Among 12 crystals that contain arsenic, one with an effective hole mass of 1.792 mₑ, within 0.070 mₑ, is sought. The effective hole mass is calculated for one candidate after another with GLLB-SC in GPAW 26.7.0. The geometries were taken from an earlier relaxation with PBEsol.

Values of the band gap, obtained in earlier calculations, are given for each candidate in the following table.

```
candidate     structure  band gap (eV)
SrZnCdAs2          P3m1          0.526
Al4Ga4AsP7         P3m1          1.978
Mg4ZnCdAs4           Pm          1.208
Al2Ga2AsP3           Pm          2.078
Ca2Mg2As2IBr       Pmm2          2.824
Al3GaSb3As           Cm          1.051
BaPb2As2O8           P1          5.406
Al2InAs3           Imm2          2.099
Ga3SbAsP           Imm2          0.744
Al3Ga3As4P2        P3m1          1.809
AlInAs2           I-42d          1.664
BaCa2As2         Cmc2_1          1.850
```

The choice is guided by earlier results for crystals that contain arsenic, in which those with a larger band gap mostly have a larger effective hole mass.

1. SrZnCdAs2 is calculated first and yields 0.137 mₑ.
2. The value lies below the target. The next candidate, BaPb2As2O8, has a larger band gap (5.406 eV) and yields 1.839 mₑ.

With this result, the search is concluded. This crystal meets the target.